The task is to find the biaxial strain in the (001) plane giving La2Sb (I4/mmm) a density of 6.523 g/cm³, to within 0.020 g/cm³. Runs are done with r2SCAN in VASP 6.6.1. Calculations can be run at 0, +1.2, +2.4 and +3.6 % and at no other settings.

The first run, at 0 %, gives 6.696 g/cm³.

So far the result is too high, and stretching a crystal usually lowers its density. The search therefore moves to +2.4 %, giving 6.482 g/cm³.

Since the target falls between 0 % and +2.4 %, we try +1.2 % and get 6.585 g/cm³.

No setting meets the target. +1.2 % and +2.4 % are neighbours and bracket 6.523 g/cm³, yet both miss the tolerance. Closest: +2.4 %, at 6.482 g/cm³. Linear interpolation places the target near +1.9 %.